At what biaxial strain in the (001) plane does the strain normal to the plane of TiClO (Pmmn) reach -1.5 %, within 0.3 %? Calculations with r2SCAN+D3(BJ) in the unnamed plane-wave code answer this question. The settings open to calculation are -3, -1.5, +1.5 and +3 %.

A first calculation at -3 % gives 3.8 %.

The current value is too high. Since a crystal that is stretched in a plane usually gets thinner across it, the setting should move accordingly. The next run uses +1.5 %. Its value is -1.3 %.

This lies within the tolerance. The search ends here.